We look for the biaxial strain in the (111) plane at which Si (diamond) has a mean nearest-neighbour distance of 2.3341 Å. A deviation of up to 0.0020 Å is accepted. The calculations use SCC-DFTB in DFTB+. Runs can be carried out at -2, -1, 0, +1 and +2 % and at no other settings.

The first run is at 0 %. It gives 2.3640 Å. At this point the value is too high. The relevant fact is that stretching a crystal usually moves its atoms apart. This points to -1 % as the next setting. The run gives 2.3490 Å. The last two runs define a straight line. That line meets the target at about -2.0 %. The next run is at the nearest available setting, -2 %, and gives 2.3346 Å. The result falls inside the tolerance. The search is complete.